### Pressure and the band gap of Se2C (Pa-3)

The runs below seek the pressure at which Se2C (Pa-3) has a band gap of 1.872 eV, within 0.040 eV. All of them were carried out with mBJ in VASP. The crystal structures used here had already been relaxed with r2SCAN+rVV10 before these calculations were run. The settings available for runs are 0, 1.5, 3 and 6 GPa, and each run uses exactly one of them.

The first run, at 0 GPa, gives 2.780 eV.

The search began at one end of the settings, where the result turned out too high. Only one direction was left open after that, and the following run, at 3 GPa, gave 2.240 eV.

A straight line through the last two runs reaches the target at about 5.0 GPa. The nearest available setting is 6 GPa, and the run there gives 1.897 eV.

As this lies within the tolerance of the target, the search ended at this point.